**Searching among films with (11-20) faces that contain tin for a given ionisation energy**

In this exercise, the ionisation energy of 12 films with (11-20) faces that contain tin is calculated candidate by candidate with PBE in the unnamed code, until one is found at 4.382 eV within 0.010 eV. Earlier calculations provide the band gap for every candidate. These values are collected below.

```json
[
  {"candidate": "SnPb4Te2Se3(11-20)", "crystal structure": "R3m", "film": "4.5 Å", "band gap (eV)": 1.3},
  {"candidate": "Si2Sn(11-20)", "crystal structure": "P3m1", "film": "8.3 Å, H-capped", "band gap (eV)": 1.2},
  {"candidate": "Si2GeSnC2(11-20)", "crystal structure": "P3m1", "film": "7.1 Å", "band gap (eV)": 0.1},
  {"candidate": "GeSn3(11-20)", "crystal structure": "P3m1", "film": "9.1 Å, H-capped", "band gap (eV)": 0.6},
  {"candidate": "Si3GeSn2C4(11-20)", "crystal structure": "P3m1", "film": "3.4 Å", "band gap (eV)": 0.9},
  {"candidate": "Ge3Sn(11-20)", "crystal structure": "R3m", "film": "12.7 Å, H-capped", "band gap (eV)": 0.2},
  {"candidate": "SnPbSe2(11-20)", "crystal structure": "R-3m", "film": "4.3 Å", "band gap (eV)": 1.3},
  {"candidate": "Si4Ge2SnC3(11-20)", "crystal structure": "R3m", "film": "3.5 Å", "band gap (eV)": 0.6},
  {"candidate": "Ge2Sn(11-20)", "crystal structure": "P-3m1", "film": "8.6 Å, H-capped", "band gap (eV)": 0.6},
  {"candidate": "SnPbSeS(11-20)", "crystal structure": "R3m", "film": "6.4 Å", "band gap (eV)": 0.5},
  {"candidate": "GeSn(11-20)", "crystal structure": "R-3m", "film": "8.8 Å, H-capped", "band gap (eV)": 0.2},
  {"candidate": "NaSnP(11-20)", "crystal structure": "P6_3mc", "film": "5.9 Å", "band gap (eV)": 1.0}
]
```

Among films with (11-20) faces that contain tin, a larger band gap has mostly gone together with a higher ionisation energy in earlier results. We use this tendency to choose among the candidates.

Starting with SnPb4Te2Se3(11-20), we obtain 4.802 eV.

As the result is too high, we proceed to Ge3Sn(11-20), whose band gap of 0.2 eV is smaller. The calculation gives 4.383 eV.

The result matches the target of 4.382 eV within the tolerance, so this is the crystal we were looking for.